### Selection of a crystal with a prescribed minimum direct gap from crystals that contain aluminium

Calculations with PBE in VASP are used to find, among 12 crystals that contain aluminium, one whose minimum direct gap equals 3.35 eV within 0.20 eV. One candidate is calculated at a time. For reference, the volumes per atom of the candidates, taken from earlier calculations, are as follows.

| candidate | structure | volume per atom (Å³) |
|---|---|---|
| LuYAl2O6 | Pmma | 10.25 |
| Al3InSb4 | P-43m | 31.66 |
| AlAgS2 | I-42d | 21.62 |
| Al5SbP4 | Imm2 | 22.45 |
| AlGaIn2As2P2 | Pm | 25.00 |
| AlIn7P8 | P-42m | 25.63 |
| Lu2ScAlO6 | R3 | 11.83 |
| La3AlO6 | P3m1 | 14.95 |
| MgAl2S4 | spinel | 19.15 |
| AlIn6P7 | R3m | 25.59 |
| Al2BiSb | P-4m2 | 31.67 |
| Sc2AlGa2N5 | I4mm | 10.33 |

For crystals that contain aluminium, earlier results indicate that volume per atom and minimum direct gap mostly move in opposite directions. Candidates with a larger volume per atom are therefore expected to have a smaller minimum direct gap.

1. For Lu2ScAlO6, the first crystal calculated, the minimum direct gap is 4.77 eV.
2. To bring the result down, a crystal with a larger volume per atom is chosen, namely MgAl2S4 at 19.15 Å³, and it yields 2.57 eV.
3. A straight line through the last two results puts the target at a volume per atom of about 16.55 Å³. Of the remaining candidates, La3AlO6 comes nearest (14.95 Å³) and gives 2.63 eV.

The search ended without a match. Taken together, the results so far and the search rule place the wanted crystal at a volume per atom between 11.83 Å³ and 14.95 Å³, but none of the untried candidates falls in that range. The closest result was that of La3AlO6, at 2.63 eV.